At which biaxial strain in the (001) plane does BaSrHfSnO6 (P4_2/mmc) attain a mean nearest-neighbour distance of 2.17 Å, to within 0.01 Å? This was determined from PET-MAD-S 1.6 calculations performed with UPET. Calculations are available only at the following settings: -4.5, -3, -1.5 and 0 %.

The search started at 0 % with a result of 2.23 Å. It is known that stretching a crystal usually moves its atoms apart. As the value so far was too high, the search moved to -3 %, where the result was 2.18 Å. With the target of 2.17 Å reproduced within the tolerance, the search is complete.